Which biaxial strain in the (0001) plane gives Cd2PCl (R3m) a volume per atom of 27.415 Å³, allowing 0.050 Å³? The answer comes from calculations with PBEsol, run in GPAW 26.7.0. Runs can only be done at 0, +0.8, +1.6 and +2.4 %. Nothing in between is available.

The search begins at 0 %, with a result of 27.055 Å³. The value so far is too low. Since stretching a crystal usually gives it more volume, the next run moves to +1.6 %, which gives 27.557 Å³. From a linear estimate through the last two points, the target lies near +1.15 %. The closest available setting, +0.8 %, yields 27.307 Å³. Between the neighbouring settings +0.8 % and +1.6 % the result passes 27.415 Å³, yet neither lands within the tolerance. +0.8 % is nearer, at 27.307 Å³. By straight-line interpolation, the target would be reached at about +1.15 %.